Goal: among 13 crystals of four elements, find one whose minimum direct gap is 1.7 eV within 0.1 eV. Calculations use PBE in GPAW, one crystal at a time.

Earlier calculations provide the following values of formation energy for the candidates.

\begin{tabular}{lr}
\hline
candidate & formation energy (eV/atom) \\
\hline
Cs4TaBiBr12 (P-3m1) & -1.426 \\
MgZn2SnO4 (C2/m) & -1.429 \\
Ti3Pt3SiGe2 (I-4m2) & -0.878 \\
Sr2HfTiO6 (Fm-3m) & -3.201 \\
Cs2InAuI6 (Pmn2\_1) & -0.939 \\
In2GeSnO7 (Cm) & -1.541 \\
Zr2HfGeS8 (C222) & -1.083 \\
TaMnAlCo (F-43m) & -0.393 \\
ZnBe3Hg2Te6 (P3m1) & -0.237 \\
V4Co4Si3Sn (P-43m) & -0.418 \\
HfTiGe2O6 (P4/mmm) & -2.006 \\
Mg2ZrGeO6 (R3) & -2.573 \\
RbCa2Nb3O10 (P4/mmm) & -2.786 \\
\hline
\end{tabular}

For crystals of four elements, those with a higher formation energy mostly have a smaller minimum direct gap. We use this to choose the next candidate. The search begins with TaMnAlCo. The result is 0.1 eV. The value is below the target. We move to a lower formation energy and try HfTiGe2O6 (−2.006 eV/atom), which gives 1.6 eV. That is the crystal we were after. The search ends.